## Finding the biaxial strain in the (001) plane at which TaNb3S8 (P2/m) has the desired density

The aim is to find the biaxial strain in the (001) plane at which the density of TaNb3S8 (P2/m) comes to 5.05 g/cm³, within 0.01 g/cm³. Calculations with PBE in CP2K 2026.2 are used for this. Runs may be made at -1.5, -0.75, 0, +0.75 and +1.5 %. No other settings are possible.

The search begins at 0 %, with a result of 5.02 g/cm³. The value obtained is too low. Physically, stretching a crystal usually lowers its density. The search accordingly proceeds to -1.5 %, with a result of 5.08 g/cm³. By a linear estimate from the last two runs, the target lies near -0.75 %. The closest available setting, -0.75 %, gives 5.05 g/cm³. This agrees with the target of 5.05 g/cm³ within the tolerance. The search stops.